Calculations with PET-OMat-S, run in UPET, are used to find the share of Ca replaced by La at which CaIn (I4/mmm) has a density of 4.98 g/cm³ to within 0.10 g/cm³. No settings other than 0, 25, 50, 75 and 100 % are available for calculation.

The search starts at 100 %, which gives 6.87 g/cm³. The search began at one end of the range, where the value came out too high. Moving to the only side left, 75 % gives 6.25 g/cm³. The straight line through the two most recent runs meets the target at about 24 %. At 25 %, the nearest setting, the result is 5.05 g/cm³. That meets the target of 4.98 g/cm³ within the tolerance, and the search stops after three runs.